## Finding the share of O replaced by S that gives PbO (Pbcm) the wanted mean nearest-neighbour distance

Which share of O replaced by S gives PbO (Pbcm) a mean nearest-neighbour distance of 2.217 Å, within 0.020 Å? Calculations with r2SCAN+rVV10 in the unnamed code will tell us. Before guessing, remember that the setting can only be 0, 25, 50 and 100 %, because those are the runs we are able to do.

First we try 25 %, which gives 2.270 Å. The result is too high. To find out which way to go, we need a second point, taken at 100 %, and it comes out at 2.971 Å. Wrong direction. The next run is on the other side, at 0 %, which gives 2.226 Å. That is within the tolerance, so we stop.